# How to find the biaxial strain in the (001) plane that gives ZnAl2O4 (spinel) a wanted minimum direct gap

We want to find the biaxial strain in the (001) plane at which ZnAl2O4 (spinel) has a minimum direct gap of 3.99 eV, allowing 0.01 eV either way. Each run is a calculation with PBE+D3(BJ) in CP2K 2026.2. Before these calculations, the crystal structures had been relaxed with a different method, PBE. Runs are available at -2.4, -1.6, -0.8 and 0 % and at no other settings.

Starting at 0 %, the calculation returns 3.84 eV.

The value from the first run, made at the end of the range, is too low. The remaining settings all lie on one side, so -0.8 % comes next. It yields 3.89 eV.

From a linear estimate through the last two runs we get about -2.40 %, so we run at the nearest available setting, -2.4 %. It gives 3.99 eV.

This lies within the tolerance, so we are done.